A Grüneisen parameter of 1.418, to within 0.040, is sought among 10 crystals of space group Pm-3m that contain tin. One candidate at a time is calculated with PBEsol in VASP.

The table below lists the candidates together with their Debye temperature, as obtained in earlier calculations.

\begin{tabular}{lr}
\hline
candidate & elastic Debye temperature (K) \\
\hline
Mg8Ge3Sn & 397 \\
Sn3PbTe4 & 215 \\
Sc3SnC & 529 \\
SnPb3Te4 & 194 \\
Mg8Si3Sn & 464 \\
Sc3SnB & 491 \\
Sn3PbSe4 & 234 \\
Mg8SiSn3 & 340 \\
Sr3SnO & 309 \\
Y3SnC & 395 \\
\hline
\end{tabular}

In earlier results for crystals of space group Pm-3m that contain tin, the Debye temperature and the Grüneisen parameter mostly change in opposite directions: a higher Debye temperature is accompanied by a smaller Grüneisen parameter. The choice of candidates follows this trend.

The first candidate is Sr3SnO, and its Grüneisen parameter comes out as 1.496.

As the value lies above the target, Mg8SiSn3 is selected, having a higher Debye temperature of 340 K. It gives 1.402.

The target, 1.418, is met by this crystal, which is therefore the one sought.